The task is to find, among 12 crystals of space group R3, one whose density is 11.4 g/cm³ to within 0.1 g/cm³. Each candidate is calculated separately with PET-OMat-S in UPET 0.3.1. Each candidate's mean atomic mass is already available, as the table shows.

```
candidate	mean atomic mass (u)
AlGaIn2S6	51.87
Sc2CrFeO6	29.37
Fe3TeO6	39.11
Ge7C5	47.37
Na2HfMoO6	41.64
Li2NbVO6	25.37
Li7TaO6	23.25
VAl2BiO6	40.99
MnIr3Si4	92.99
Al2FeBiO6	41.48
LaAlBi2O6	67.98
NbAlCd2S6	53.71
```

For crystals of space group R3, earlier results show that mean atomic mass and density mostly rise together: a higher mean atomic mass usually means a higher density. The choice follows from this.

1. For the first candidate, AlGaIn2S6, the calculation gives 4.2 g/cm³.
2. Too low. A higher mean atomic mass should help, so the next candidate is MnIr3Si4, with a mean atomic mass of 92.99 u. It gives 11.4 g/cm³.

Since this result lies within the tolerance, this crystal is the one sought.